Calculations with PBEsol in VASP are used to find the biaxial strain in the (110) plane at which the product of resistivity and mean free path of OsO2 (rutile) equals 14.081 ×10⁻¹⁶ Ω m² within 0.200 ×10⁻¹⁶ Ω m². Runs are restricted to -4.5, -3, -1.5 and 0 %, and the search is confined to these settings.

Starting at 0 %, the result is 15.270 ×10⁻¹⁶ Ω m².
The opening run, at the extreme setting, gave a value above the target. That leaves settings on a single side, and -1.5 % came next, with a result of 13.969 ×10⁻¹⁶ Ω m².
Since the result is within the tolerance, the search ends.